The question: which of 11 films that contain aluminium has a work function of 4.394 eV, within 0.030 eV? We calculate the work function with PBE in GPAW, one candidate at a time.

For reference, these are the mean nearest-neighbour distances of the candidates from earlier calculations.

| candidate | crystal structure | film | mean nearest-neighbour distance (Å) |
|---|---|---|---|
| YAlGe(100) | Cmcm | 4.1 Å | 2.7341 |
| Al4CuPt(100) | I422 | 6.1 Å | 2.5178 |
| AlCu(001) | – | 7 Å, Al at the surface | 2.5296 |
| TiAl4Cu(010) | Amm2 | 5.9 Å | 2.6753 |
| AlGaAu(110) | half-Heusler | 6.5 Å | 2.6489 |
| MgAl2Cu(001) | Cmcm | 10.7 Å | 2.5509 |
| Al2Ni(001) | Immm | 12.0 Å | 2.5630 |
| AlCo(110) | CsCl type | 10.1 Å | 2.4450 |
| AlCuPt(010) | Ima2 | 9.8 Å | 2.4343 |
| Al2BiAs(11-20) | R3m | 6.4 Å | 2.5539 |
| TaNbAl6(010) | C2/m | 5.8 Å | 2.7136 |

Among films that contain aluminium, a larger mean nearest-neighbour distance mostly goes with a smaller work function, according to earlier results. That helps us pick the next candidate.

1. First up is AlCo(110), with a work function of 4.862 eV.
2. Since the result is above the target, we pick Al2Ni(001), with a larger mean nearest-neighbour distance of 2.5630 Å. Result: 4.107 eV.
3. The last two results, joined by a straight line, suggest a mean nearest-neighbour distance of about 2.5181 Å. Nearest among the rest is Al4CuPt(100) with 2.5178 Å, and it comes out at 4.367 eV.

This is the crystal we were looking for, found after three runs.